Which of 14 crystals that contain tungsten has a density of states near the Fermi level of 0.724 states/eV per atom, within 0.010 states/eV per atom? Calculations with LDA in FLEUR MaX-R8.1, one candidate at a time, can find out. Before these calculations, the crystal structures had been relaxed with PBEsol.

Known values of mean atomic mass for all candidates are collected below.

```
candidate,mean atomic mass (u)
Ta4WC5 (C2/m),96.8
CrW3C2N2 (Fmm2),81.9
Zr2VMn4W (R-3m),79.6
WMo2N3 (P-6m2),69.6
TaW2Mo (P4/mmm),161.1
W3Mo2 (Fmmm),148.7
CuWO3 (cubic perovskite),59.1
TiW2N3 (P-6m2),76.3
AgIrWMo (Pmm2),145.0
AgIrW2 (Pmm2),166.9
BaSrW2O6 (Fm-3m),68.9
PtW (P4/mmm),189.5
CrW2CN2 (Imm2),76.6
ReW4 (R-3m),184.3
```

Guided by earlier results for crystals that contain tungsten, the search relies on the finding that those with a higher mean atomic mass mostly show a higher density of states near the Fermi level.

1. The search starts with Zr2VMn4W, which gives 0.629 states/eV per atom.
2. Below the target, then. Next in line is Ta4WC5, chosen for its higher mean atomic mass of 96.8 u, and it gives 0.327 states/eV per atom.
3. With Ta4WC5, the value drifts away from the target despite the rule of thumb. So mean atomic mass is only part of the picture, and the search carries on. Since the value is below the target, PtW follows, its mean atomic mass of 189.5 u being higher. It returns 0.723 states/eV per atom.

This is the crystal the search was looking for, found after three runs.